We search for the pressure that brings the mean nearest-neighbour distance of ScGa2InO6 (R3) to 1.950 Å ± 0.002 Å. All runs use MACE-MPA-0 in MACE 0.3.16. Runs are possible only at 0, 3, 6 and 12 GPa.

The first run, at 0 GPa, gives 1.983 Å. So far the value is too high. We know that pressure usually brings the atoms closer together. The search therefore moves to 3 GPa and obtains 1.975 Å. A straight line through the last two runs reaches the target at about 12.4 GPa. The nearest available setting is 12 GPa. It gives 1.950 Å. The target is met within the tolerance, and the search is complete.

The full list of runs is given below, in run order.

```
pressure (GPa)  mean nearest-neighbour distance (Å)
0                                             1.983
3                                             1.975
12                                            1.950
```